Which of 8 crystals of space group P3_221 has a minimum direct gap of 5.98 eV, within 0.20 eV? We calculate the minimum direct gap one candidate at a time with GLLB-SC in GPAW. Before these calculations, the crystal structures were relaxed with r2SCAN. The candidates and their known mean atomic masses are as follows.

| candidate | mean atomic mass (u) |
|---|---|
| S | 32.1 |
| HgS | 116.3 |
| Te | 127.6 |
| SiO2 | 20.0 |
| HgSe | 139.8 |
| Se | 79.0 |
| HgTe | 164.1 |
| TiO2 | 26.6 |

Guiding the search is a trend seen earlier in crystals of space group P3_221, whose members with a higher mean atomic mass mostly show a smaller minimum direct gap. Starting from Se, the calculated minimum direct gap is 2.02 eV. Below target, so we choose a lower mean atomic mass. SiO2 (20.0 u) gives 10.18 eV. With the result too high, we turn to S, which has a higher mean atomic mass (32.1 u). Result: 3.74 eV. The linear estimate from the last two results is a mean atomic mass of about 27.9 u. TiO2, with 26.6 u, is nearest among those left and gives 5.92 eV. Here the search ends, since this is the crystal that was looked for.